Using PBE in VASP, I searched for the biaxial strain in its plane at which ZrSnTe4 (single layer) has a mean nearest-neighbour distance of 2.9207 Å, with a tolerance of 0.0010 Å. Because the available runs cover just -2, -1, 0, +1 and +2 %, the question can only be answered to the resolution of these settings.

Starting at 0 % gives a value of 2.9283 Å.
It is known that stretching a crystal usually moves its atoms apart. As the result up to this point was too high, this pointed towards -1 %, which gave 2.9213 Å.
This is close enough to 2.9207 Å to meet the tolerance, and so the search ended.